To find which of 16 films with (100) faces has an ionisation energy of 3.67 eV within 0.10 eV, candidates are calculated singly with PBE+D3(BJ) in GPAW. Geometries were taken from a prior relaxation with PBE.

The following values of band gap come from earlier calculations on the candidates.

```
candidate        crystal structure    film  band gap (eV)
ZnSiN2(100)                 Pna2_1   7.9 Å          2.007
BiSbSe3(100)                  Pnma  17.4 Å          0.952
In2SeS(100)                 Pmn2_1   8.2 Å          1.307
AlGaO3(100)                   C2/m  11.8 Å          3.005
LiBeP(100)                  P4/nmm   9.0 Å          1.325
MgH2(100)                   rutile  13.5 Å          3.336
BAsO4(100)                     I-4   4.6 Å          2.772
SnO2(100)                   rutile   9.7 Å          1.322
NaBiS2(100)                   Fdd2  10.2 Å          1.017
Ga2SbP(100)                 Pmn2_1   6.2 Å          0.678
InCuSe2(100)                Pmn2_1   8.3 Å          0.413
SnSiO4(100)                P-42_1m   9.1 Å          1.868
Al3AsN2(100)                  Imm2   9.9 Å          1.332
Li2AgSb(100)                  Cmcm  12.1 Å          0.412
AlGa2Sb2As(100)               Imm2   8.6 Å          0.520
MgZn2SeS2(100)               I-4m2   4.0 Å          2.866
```

Earlier data on films with (100) faces show that the ionisation energy is mostly higher where the band gap is larger. This holds for films with (100) faces and directs the search.

The first candidate is BiSbSe3(100), with an ionisation energy of 5.12 eV. Since the value is above the target, InCuSe2(100) is chosen for its smaller band gap of 0.413 eV. Its result is 4.92 eV. The target lies below this value, so Li2AgSb(100), at a smaller band gap of 0.412 eV, is calculated next: 3.30 eV. Over three runs, no crystal with the wanted band gap was found. The rule guiding the search, together with the results, puts this value between 0.412 eV and 0.413 eV. None of the untried candidates lies in that interval. Li2AgSb(100) came closest, at 3.30 eV.